# Identifying a crystal of specified surface energy among films with (100) faces that contain tin

Calculations with LDA, performed in SIESTA for one candidate at a time, are used to find which of 8 films with (100) faces that contain tin has a surface energy of 1.051 J/m² to within 0.030 J/m².

The mean nearest-neighbour distance of each candidate is known from earlier calculations and is listed below.

| candidate | crystal structure | film | mean nearest-neighbour distance (Å) |
|---|---|---|---|
| Sc2Ni2Sn(100) | P4/mbm | 7.0 Å | 2.5065 |
| SnPbTeSe(100) | P4/nmm | 4.4 Å | 2.8841 |
| Ag3Sn(100) | Pmmn | 4.8 Å | 2.8877 |
| SnO2(100) | rutile | 4.8 Å | 2.0262 |
| Ca2SnO4(100) | Pbam | 8.6 Å | 2.1225 |
| CuAuSn(100) | I4/mmm | 8.2 Å | 2.6140 |
| GeSnO4(100) | Cmmm | 9.8 Å | 1.9137 |
| Cu2AuSn3(100) | C2/m | 10.9 Å | 2.6071 |

For films with (100) faces that contain tin, earlier results indicate that the surface energy is mostly lower where the mean nearest-neighbour distance is larger. This trend is used to choose the next candidate. The first candidate is Sc2Ni2Sn(100), with a calculated surface energy of 1.957 J/m². The value is above the target. A larger mean nearest-neighbour distance is therefore sought, and Ag3Sn(100) (2.8877 Å) is calculated next, giving 1.066 J/m². It is thus the crystal that was sought, and the search ends here.